### The biaxial strain in the (110) plane required for a target volume per atom of WSi2 (I4/mmm)

At which biaxial strain in the (110) plane does the volume per atom of WSi2 (I4/mmm) reach 13.1 Å³, within 0.1 Å³? optB88-vdW calculations in CP2K answer this. Calculations are available only at the following settings: -3, -1.5, 0, +1.5 and +3 %.

The search begins at -1.5 %, with a result of 13.5 Å³.

Because stretching a crystal usually gives it more volume and the value so far is too high, -3 % is the setting to try next. It gives 13.1 Å³. The target of 13.1 Å³ is thus met within the tolerance, and the search stops here.